### Tuning the density of ZnGa2CdCu2S6 (P1) by biaxial strain in the (001) plane

Aim of this experiment: find the biaxial strain in the (001) plane that brings the density of ZnGa2CdCu2S6 (P1) to 4.69 g/cm³ (tolerance 0.01 g/cm³). Method: PBEsol, as implemented in the unnamed code. In this protocol, the allowed settings are fixed to -2.4, -1.2, 0, +1.2 and +2.4 %. Intermediate settings cannot be run.

Run 1 is made at 0 %. Result: 4.54 g/cm³. Known from physics: stretching a crystal usually lowers its density. With the current value too low, the search moves to −2.4 % and obtains 4.69 g/cm³. The result is within the tolerance, which completes the search. In total we made two runs.